This part of the report searches for the strain along [110] under uniaxial stress that gives SrC2 (I4/mmm) a uniaxial stress of −0.8 GPa, within 0.1 GPa, based on calculations with CHGNet 0.3.0 in the chgnet package. Only the settings -2, -1, +1 and +2 % were available for the runs.

The search begins at −2 %, where the result is −1.8 GPa.

It is known that more stretching needs more tensile stress. As the current value was too low, this pointed towards −1 %, and that run returned −0.8 GPa.

As this falls within the allowed deviation from −0.8 GPa, the search stopped here, having taken two runs in total.